Finding the biaxial strain in the (001) plane that gives H2O (I4_1/amd) the wanted minimum optical phonon frequency

To find out at which biaxial strain in the (001) plane the minimum optical phonon frequency of H2O (I4_1/amd) equals 187.07 cm⁻¹ within 0.80 cm⁻¹, a series of PBE+D3(BJ) runs was made in VASP. Keep in mind that results exist only at -1, -0.5, 0, +0.5 and +1 %.

We start at 0 %, which gives 191.12 cm⁻¹. This is too high. A single run can't tell us which way to move, so the next run is at -0.5 %, giving 195.61 cm⁻¹.

Drawing a straight line through the last two results puts the target near +0.45 %. The nearest setting we can use is +0.5 %, with a result of 186.66 cm⁻¹. That result is within the tolerance, which ends the search.